Find the pressure that brings the volume per atom of LaFeO3 (R-3c) to 11.11 Å³ within 0.04 Å³. Calculations use PBEsol in CP2K 2026.2. The runs are restricted to 0, 4, 8 and 12 GPa, and no other settings are available.

A first calculation at 0 GPa yields 11.46 Å³. So far the result is too high, and pressure lowers the volume per atom. This points to 8 GPa, where we obtain 10.88 Å³. A straight line through the last two runs reaches the target at about 4.8 GPa. The nearest available setting is 4 GPa, which gives 11.11 Å³. That lies within the tolerance, and the search is complete after three runs.